**Screening crystals of four elements for a target Debye temperature**

Which of 15 crystals of four elements has a Debye temperature of 303.7 K, within 20.0 K? The Debye temperature is calculated for one candidate at a time, with r2SCAN in VASP.

All candidates have a known mean atomic mass. The table gives these values.

```
candidate          mean atomic mass (u)
Al2CuPSe2 (I-4m2)                 51.07
HfMnIrGe (F-43m)                 124.57
ZrTiAl4O10 (Amm2)                 25.44
Ba2TiMoO6 (Fm-3m)                 51.45
Ta3AgPtW3 (Pmmm)                 174.66
MgAlGaO4 (Imma)                   26.43
Cs2NbSbO6 (Fm-3m)                 57.65
MgCd2Te2Se (P3m1)                 97.22
Ga4SeC2S (I-4)                    51.74
Rb2NbBiO6 (Fm-3m)                 56.88
Al2CuAuSe4 (I-4)                  78.80
Hg4TeSe2S (P3m1)                 140.00
Cd2HgSeS2 (P3m1)                  94.75
BaNb2PbO6 (Fm-3m)                 62.63
AlInSbP (R3m)                     73.63
```

For crystals of four elements, earlier results link the mean atomic mass and the Debye temperature. A higher mean atomic mass mostly means a lower Debye temperature. The choice of candidates follows this rule.

1. We start with Al2CuPSe2, which gives 362.5 K.
2. Since the value is too high, we move to a higher mean atomic mass. The candidate is BaNb2PbO6 (62.63 u), which gives 416.7 K.
3. BaNb2PbO6 does not follow the rule of thumb. Its result lies further from the target, which shows that the mean atomic mass is not all that counts. The search continues. Since the value is too high, we move to a higher mean atomic mass. The candidate is Cd2HgSeS2 (94.75 u), which gives 182.9 K.
4. By a linear estimate, the target needs a mean atomic mass of about 78.15 u. Among the remaining crystals, Al2CuAuSe4 is closest at 78.80 u. Its result is 205.6 K.
5. This is too low, so the next candidate has a lower mean atomic mass: AlInSbP, with 73.63 u. It gives 298.8 K.

This crystal is the one we looked for. The search ends here.